Finding the pressure that gives Co2Ni2SiGe (P-6m2) the wanted density

I looked for the pressure that brings the density of Co2Ni2SiGe (P-6m2) to 8.54 g/cm³, within 0.02 g/cm³, using PBE in VASP. For reference, the setup only allows runs at 0, 2, 4, 6 and 8 GPa.

Starting at 0 GPa, the result is 8.22 g/cm³. As the value is too low and pressure raises the density, the search shifts to 2 GPa. That run gave 8.30 g/cm³.

A straight line through the last two runs hits the target at about 8.0 GPa. The nearest setting available is 8 GPa, which gives 8.53 g/cm³. Good enough, as it's inside the tolerance, and the search ends there.